The minimum direct gap of crystals that contain gallium: selecting a candidate with a desired value

The search covers 12 crystals that contain gallium, of which one with a minimum direct gap of 3.822 eV, to within 0.100 eV, is required. Each candidate is calculated individually with vdW-DF2 in SIESTA 5.4.2. Relaxation of the crystal structures was carried out in advance with PBEsol. For each candidate, the mean atomic mass is already available and is listed below.

```
candidate     structure  mean atomic mass (u)
Al2Ga2InP5          R3m                  46.3
Al2GaBN4           P3m1                  23.8
GaInCu2Te4          I-4                 102.8
GaInN2               Cm                  53.1
GaInP2            I-42d                  61.6
GaInN2           P6_3mc                  53.1
ScGaN2             P3m1                  35.7
GaP         zinc blende                  50.3
GaAlN2             P3m1                  31.2
GaN            wurtzite                  41.9
GaP            wurtzite                  50.3
AlGaInN3           P3m1                  42.3
```

Earlier results for crystals that contain gallium show that those with a higher mean atomic mass mostly have a smaller minimum direct gap, and this guides the choice of candidates.

The first candidate is GaInP2, for which the minimum direct gap comes out as 1.220 eV.

The result lies below the target. A candidate with a lower mean atomic mass is therefore selected, namely Al2GaBN4, at 23.8 u, and its calculation yields 3.878 eV.

The result matches the target of 3.822 eV, so this crystal is the one sought.